Finding the right biaxial strain in the (0001) plane for the band gap of Ga2O3 (R-3c)

For Ga2O3 (R-3c), we want a band gap of 4.70 eV (within 0.04 eV) and ask which biaxial strain in the (0001) plane gives it. Calculations with HSE06@PBE in GPAW 26.7.0 were used to find out. The geometries were relaxed first, using PBEsol, and then kept fixed for these calculations. Only the settings -2, -1, 0, +1 and +2 % were possible for the runs.

We started at 0 % and got 4.40 eV. The value is below the target, but from a single run we do not know in which direction to move. A second run at -2 % gives 4.71 eV. We stopped here, since this result is within the tolerance. In total the search took two runs.